Runs with PBE in VASP are used to determine the strain along a shortest lattice vector under uniaxial stress at which Bi2S3 (single layer) has a mean nearest-neighbour distance of 2.790 Å, within 0.001 Å. Calculations are available only at 0, +1.5, +3 and +6 %.

A first run at 0 % yields 2.797 Å. A value above the target from the first run, taken at an end of the range, leaves only one direction open. Next in that direction is +1.5 %, with a result of 2.793 Å. The last two runs, joined by a straight line, reach the target at approximately +2.6 %. The next run is therefore at +3 %, which gives 2.790 Å. This lies within the tolerance, so the search ends here.